The task was to find the pressure that brought the density of GaInBi2O6 (P-6m2) to 7.93 g/cm³, within 0.02 g/cm³. Calculations were done with PET-OMat-S in UPET 0.3.1. The available runs covered 0, 1.5, 3 and 4.5 GPa and no other settings.

At 0 GPa, the first result was 7.81 g/cm³.
The result so far was too low. It is known that pressure raises the density, so 3 GPa was chosen next and gave 7.98 g/cm³.
From a straight line through the last two points, the target lay at about 2.1 GPa. The run at 1.5 GPa, the nearest setting, gave 7.90 g/cm³.
Between the neighbouring settings 1.5 GPa and 3 GPa the result passed the target of 7.93 g/cm³, but both values were outside the tolerance. We therefore recorded 1.5 GPa, whose value of 7.90 g/cm³ was closest, and noted that a straight line between the two results reached the target at about 2.1 GPa.

All runs are collected in the following table in the order they were carried out.

| pressure (GPa) | density (g/cm³) |
|---|---|
| 0 | 7.81 |
| 3 | 7.98 |
| 1.5 | 7.90 |